This search targets a band gap of 3.6 eV (within 0.1 eV) among 10 crystals of space group R3c that contain oxygen. I calculate candidates one by one with revTPSS in VASP 6.6.1. All structures were relaxed with PBEsol prior to the calculations reported here. The following table lists the mean atomic mass of all candidates, which is known beforehand.

\begin{tabular}{lr}
\hline
candidate & mean atomic mass (u) \\
\hline
LiNbO3 & 30 \\
GaInO3 & 47 \\
BiFeO3 & 63 \\
FeSbO3 & 45 \\
AgNO3 & 34 \\
ScAlO3 & 24 \\
VInO3 & 43 \\
RuBiO3 & 72 \\
ScInO3 & 42 \\
AlInO3 & 38 \\
\hline
\end{tabular}

I guide the selection by a trend seen in earlier results for crystals of space group R3c that contain oxygen: a higher mean atomic mass mostly comes with a smaller band gap.

The first candidate is VInO3, for which I obtain 0.0 eV.

The result falls short of the target. I therefore choose ScAlO3, whose mean atomic mass is lower at 24 u, and obtain 5.0 eV.

The last two results, joined by a straight line, place the target at a mean atomic mass of roughly 29 u. I take LiNbO3, whose mean atomic mass of 30 u is closest, and obtain 3.5 eV.

The value agrees with 3.6 eV within the tolerance, so this crystal is the answer to the search.